Goal: find the thickness of a film with (10-10) faces that brings the mean nearest-neighbour distance of VAlC2 (P6_3mc) to 1.9253 Å, give or take 0.0020 Å. Method: PBEsol, code: GPAW. Calculations can be done at 5.7, 8.6, 11.4 and 14.3 Å, and at no other setting.

Starting point: 14.3 Å, which gives 1.9202 Å. With the first run at an end of the range and its value too low, there is just one side left to search. Next in line is 8.6 Å, giving 1.9333 Å. With the target bracketed by the runs at 8.6 Å and 14.3 Å, 11.4 Å is the natural next choice. It gives 1.9250 Å. This is close enough. The answer is 11.4 Å, with 1.9250 Å.

The runs described above are listed below in the order in which they were made.

| thickness (Å) | mean nearest-neighbour distance (Å) |
|---|---|
| 14.3 | 1.9202 |
| 8.6 | 1.9333 |
| 11.4 | 1.9250 |